Finding a crystal with a given electron affinity among films that contain sulfur

Among 9 films that contain sulfur, we look for an electron affinity of 4.128 eV with a tolerance of 0.100 eV. The electron affinity of each candidate is calculated with HSEsol in the unnamed plane-wave code, one at a time. The structures used here are not relaxed with the same method. They were relaxed earlier with PBEsol. The table below lists the band gap for each candidate. These values come from earlier calculations.

```
candidate,crystal structure,film,band gap (eV)
HgSO4(100),Pmn2_1,6.6 Å,3.40
BaSrZn2S2O2(010),Amm2,3.9 Å,3.87
Zn5Se2S3(100),C2,17.3 Å,2.27
Ti3S2O4(001),–,"7 Å, S at the surface",2.00
Mg2Zn3S5(11-20),R3m,7.7 Å,3.90
Mg2Zn2CdS5(11-20),R3m,3.9 Å,3.59
Pb5TeSeS3(11-20),R3m,6.4 Å,0.96
Ba6Sn3Pb3S4O14(100),–,"9 Å, S at the surface",1.00
Zn3Hg2S5(11-20),R3m,5.9 Å,2.72
```

To decide which candidate to try, we use what is known about films that contain sulfur. Earlier results show that those with a larger band gap mostly have a smaller electron affinity.

First, Zn3Hg2S5(11-20) is calculated. The result is an electron affinity of 3.864 eV.

Too low. Following the rule of thumb, we pick Ti3S2O4(001), with a smaller band gap of 2.00 eV. The result is 5.570 eV.

From the last two results, a straight line points to a band gap near 2.61 eV. Zn5Se2S3(100) is nearest among those left, with 2.27 eV, and gives 4.092 eV.

This matches the target of 4.128 eV within the tolerance, so this crystal is the one we are looking for.